### Selecting from mercury-doped crystals that contain arsenic by substitution energy

Among 14 mercury-doped crystals that contain arsenic, we look for one with a substitution energy of 0.885 eV, within 0.060 eV. The substitution energy is calculated with PBEsol using VASP 6.6.1, for one candidate after another. For each candidate, the distance to the site's neighbours is known from earlier calculations:

```
candidate,crystal structure,defect,mean distance to neighbours (Å)
AlGa2In2As5,R3m,"Hg-doped, cell of 30 atoms",2.575
AlGa3SbAs3,Amm2,"Hg-doped, cell of 32 atoms",2.621
Ga2SbAs,R3m,"Hg-doped, cell of 28 atoms",2.662
AlIn4Sb4As,R3m,"Hg-doped, cell of 30 atoms",2.760
Al3InSb3As,R3m,"Hg-doped, cell of 32 atoms",2.741
ZnBeSi2As4,I-4,"Hg-doped, cell of 32 atoms",2.555
Al3Sb2As,P3m1,"Hg-doped, cell of 24 atoms",2.715
Ga4In2AsP5,Cm,"Hg-doped, cell of 24 atoms",2.502
AlGaAsN,R3m,"Hg-doped, cell of 28 atoms",2.509
GaInSbAs,P3m1,"Hg-doped, cell of 36 atoms",2.712
AlGa2As2P,I-4m2,"Hg-doped, cell of 30 atoms",2.575
Al2AsPO8,I-4,"Hg-doped, cell of 24 atoms",2.145
Cu3AsSe4,I-42m,"Hg-doped, cell of 32 atoms",2.624
K2NaGaAs2,C2/c,"Hg-doped, cell of 24 atoms",2.732
```

In earlier results for mercury-doped crystals that contain arsenic, the distance to the site's neighbours and the substitution energy have mostly moved in opposite directions, so that a larger distance to the site's neighbours usually means a lower substitution energy. We follow this pattern when choosing the next candidate. For the first candidate, Hg-doped AlIn4Sb4As, the substitution energy is 0.611 eV. As the value falls short of the target, a crystal with a smaller distance to the site's neighbours is chosen next. This is Hg-doped Al3InSb3As, at 2.741 Å, and the result is 0.464 eV. Here the result for Hg-doped Al3InSb3As went the wrong way, against what the rule of thumb suggests. The distance to the site's neighbours is therefore not all that counts. We continue with the search. As the value falls short of the target, a crystal with a smaller distance to the site's neighbours is chosen next. This is Hg-doped GaInSbAs, at 2.712 Å, and the result is 0.901 eV. This matches the target within the tolerance, so this crystal is the one we were looking for.